At which biaxial strain in the (0001) plane does the in-plane stress of TiCo6Mo (P-6m2) reach −7.7 GPa, to within 1.0 GPa? Calculations with PBEsol in the unnamed code answer the question. The available runs cover -2.4, -1.2, +1.2 and +2.4 % and nothing in between.

At −2.4 %, the first calculation yields −15.4 GPa. The value so far is too low. Since more stretching needs more tensile stress, the next setting to try is +1.2 %, which gives 6.3 GPa. Drawing a straight line through the last two points puts the target near −1.1 %. The closest setting we can use is −1.2 %, and it yields −7.2 GPa. The value meets the target of −7.7 GPa within the tolerance. The search is complete after three runs.